Sought is the thickness of a film with (110) faces at which K2O (antifluorite) has a minimum direct gap of 1.153 eV, within 0.010 eV. Calculations with PBE+D3(BJ) in CP2K are used. The crystal structures were relaxed with r2SCAN before these calculations. The settings available for runs are limited to 4.5, 6.7, 9 and 11.2 Å.

The first run, at 6.7 Å, gives 1.083 eV.

The value is too low. To find which way to go, a run at 11.2 Å is made, giving 1.200 eV.

Since the target falls between the values at 6.7 Å and 11.2 Å, a run at 9 Å follows, yielding 1.153 eV.

With this, 1.153 eV is matched within the tolerance after three runs, and the search is closed.